Among 11 crystals of three elements, I searched for one whose minimum direct gap equals 0.736 eV to within 0.060 eV, using LDA+SOC calculations in GPAW 26.7.0, one candidate at a time. Before these calculations, I relaxed all structures with PBE. The mean atomic mass of each candidate is already known and is listed in the following table.

```json
[
  {"candidate": "Cd4SeS3 (P-43m)", "mean atomic mass (u)": 78},
  {"candidate": "Zn2SeS (P3m1)", "mean atomic mass (u)": 60},
  {"candidate": "NaMgAs (P4/nmm)", "mean atomic mass (u)": 41},
  {"candidate": "ScGaN2 (P3m1)", "mean atomic mass (u)": 36},
  {"candidate": "Al2GaP3 (Cmc2_1)", "mean atomic mass (u)": 36},
  {"candidate": "Al4AsP3 (P-4m2)", "mean atomic mass (u)": 34},
  {"candidate": "Al4Sb3P (P-43m)", "mean atomic mass (u)": 63},
  {"candidate": "La2Se2S (P-6m2)", "mean atomic mass (u)": 94},
  {"candidate": "ScInN2 (P3m1)", "mean atomic mass (u)": 47},
  {"candidate": "Mg2SeS (P3m1)", "mean atomic mass (u)": 40},
  {"candidate": "MgCdTe2 (P3m1)", "mean atomic mass (u)": 98}
]
```

Earlier results for crystals of three elements show that those with a higher mean atomic mass mostly have a smaller minimum direct gap. I used this to guide the choice of the next candidate. The first candidate is La2Se2S, whose minimum direct gap comes out as 1.382 eV. Because this is too high, I picked MgCdTe2 next, with a higher mean atomic mass (98 u). The calculation yields 0.707 eV. With this result, the crystal meets the target value 0.736 eV, and no further candidates were needed.